The question is at which biaxial strain in the (001) plane the volume per atom of Ag2O (Pn-3m) reaches 18.57 Å³, within 0.01 Å³. Calculations with PBE in ABINIT answer it. Values can be obtained at -2.4, -1.6, -0.8 and 0 %, but not in between.

Starting at 0 %, the value is 18.62 Å³.

So far the value is too high. It is known that stretching a crystal usually gives it more volume. The search therefore moves to −1.6 %, which gives 18.57 Å³.

This meets the target of 18.57 Å³ within the tolerance. The search is complete.